At which biaxial strain in the (001) plane does the volume per atom of InCuGeSe4 (I-4) reach 25.374 Å³, within 0.040 Å³? We answer this with PBE+D3(BJ) calculations in CP2K. The calculations can be set up for the following settings and no others: -2, -1, 0, +1 and +2 %.

Starting at +2 % gives 25.537 Å³.

It is known that stretching a crystal usually gives it more volume. The value so far is too high, so the next run uses +1 %, with a result of 25.355 Å³. The result lies within the tolerance, and the target of 25.374 Å³ is met after two runs.